For SrS (rock salt), the task is to find the pressure at which the minimum direct gap equals 3.09 eV to within 0.01 eV. The runs below are PBE+D3 calculations done in PySCF. The structures used here come from an earlier relaxation with r2SCAN, not with the method of the present calculations. Calculations are available at 0, 1.5, 3 and 6 GPa and at no other settings.

We start at 3 GPa. This gives 3.21 eV. That is too high. To find out which way to move, a second run at 0 GPa is needed. It gives 3.34 eV. Following a straight line through the last two points, the target should lie near 5.8 GPa. So the next run is at 6 GPa, the closest setting, and gives 3.09 eV. That is close enough to 3.09 eV, and no further runs are needed.

For reference, the following table collects every run from this section in the order they were made.

```
pressure (GPa),minimum direct gap (eV)
3,3.21
0,3.34
6,3.09
```